Calculations with B3LYP in VASP 6.6.1 are used to identify which of 12 crystals that contain zinc has a band gap of 2.5 eV, to within 0.1 eV. They are done one candidate at a time. Before the present calculations, all structures were relaxed with PBE. The table below lists the candidates together with their mean atomic mass, which is already known.

```
candidate    structure  mean atomic mass (u)
Zn2TeSe            R3m                 84.33
ZnS        zinc blende                 48.72
ZnSe       zinc blende                 72.18
ZnCdO2             R3m                 52.45
Zn4SeS3           P3m1                 54.58
ZnSiN2            P3m1                 30.37
ZnO        zinc blende                 40.69
ZnGeN2          Pna2_1                 41.51
Zn4CdS5          I-4m2                 53.42
MgZnF4            Cmmm                 27.61
ZnCdO2          Pmc2_1                 52.45
ZnHgS2            P3m1                 82.52
```

Earlier results for crystals that contain zinc show that those with a higher mean atomic mass mostly have a smaller band gap. This guides the choice of the next candidate.

Starting with Zn4CdS5, the band gap is found to be 3.1 eV. Too high. We move to a higher mean atomic mass and take Zn4SeS3, whose mean atomic mass is 54.58 u. The result is 2.9 eV. This is too high, so a crystal with a higher mean atomic mass is chosen next: ZnSe, with a mean atomic mass of 72.18 u. It gives 2.5 eV. The result falls within the tolerance, and the search among the crystals stops here after three runs.